The target is a minimum direct gap of 2.930 eV for NaNbO3 (Amm2), with a tolerance of 0.005 eV. We vary the strain along [010] under uniaxial stress and compute each setting with WC in Quantum ESPRESSO. The crystal structures stem from an earlier relaxation with PBEsol. The setup permits runs at -3, -2, -1 and 0 %. No intermediate or further settings enter the calculation.

We start at 0 % and obtain 2.963 eV. An extreme setting opens the search, and its result exceeds the target. The remaining candidates therefore all lie on one side. The protocol now runs -1 % and records 2.931 eV. This is close enough to the target of 2.930 eV, and the protocol ends after two runs.